### Choosing among crystals of space group Pmm2 by band gap

Which crystal has a band gap of 2.93 eV, within 0.20 eV? There are 11 crystals of space group Pmm2 to choose from. We calculate the band gap for one at a time, with PBE0 in VASP 6.6.1. All structures were first relaxed. This was done with PBEsol. We start from the mean atomic mass, which is known for all candidates:

| candidate | mean atomic mass (u) |
|---|---|
| AlGaIn2Sb4 | 102 |
| Ba2HfTiO6 | 60 |
| Al4SbAs2P | 51 |
| TaGaCd2P4 | 75 |
| Zn4Te3S | 85 |
| Ba2ScTaO6 | 60 |
| KScTi2O6 | 28 |
| Hg4Te3S | 152 |
| Si3GeO8 | 24 |
| TaGaCd2Bi4 | 164 |
| Cd4Te3S | 108 |

Earlier results for crystals of space group Pmm2 show that those with a higher mean atomic mass mostly have a smaller band gap. We use this to choose the next candidate.

For TaGaCd2Bi4, the first candidate, we get 0.00 eV.

This is too low. So we pick a crystal with a lower mean atomic mass: AlGaIn2Sb4, with 102 u. It gives 1.53 eV.

The last two results define a straight line. On it, the target falls at a mean atomic mass of about 45 u. Al4SbAs2P comes closest, with 51 u, and gives 2.04 eV.

The value falls short of the target. Next is KScTi2O6, with a lower mean atomic mass, namely 28 u. The calculation gives 5.42 eV.

After four runs, the search ends without a match for 2.93 eV. The mean atomic mass we need lies between 28 u and 51 u. This follows from the results and the rule that guided the search. No untried candidate lies in that window. The closest value we found was 2.04 eV, for Al4SbAs2P.